The band gap of 8 crystals of space group Pc is computed candidate by candidate at the PBE level in GPAW until a value of 1.3 eV within 0.1 eV is obtained.

Known values of the mean atomic mass are given for all candidates in the following table.

```
candidate,mean atomic mass (u)
HfNbO4,56
GaAgSeS,72
Ru2SnSeS2,77
Al4As3P,45
ZrGeO4,38
Nb2AsP,73
HfSnSe4,102
ZrHfSe4,98
```

In previous results for crystals of space group Pc, the mean atomic mass and the band gap tend to move in opposite directions, so a higher mean atomic mass is taken to indicate a smaller band gap when candidates are selected.

The search begins with HfNbO4, for which a band gap of 0.0 eV is calculated.

A lower mean atomic mass is sought next because the value is too low, and ZrGeO4, with a mean atomic mass of 38 u, gives 3.4 eV.

Linear estimation based on the last two results indicates a mean atomic mass of roughly 49 u. The candidate nearest to this, Al4As3P at 45 u, results in 1.5 eV.

The wanted crystal could not be located among the candidates examined. It is inferred from the results and the governing rule that its mean atomic mass lies between 45 u and 56 u, a range in which no untried candidate is found. Across the three runs performed, the closest value, 1.5 eV, was computed for Al4As3P.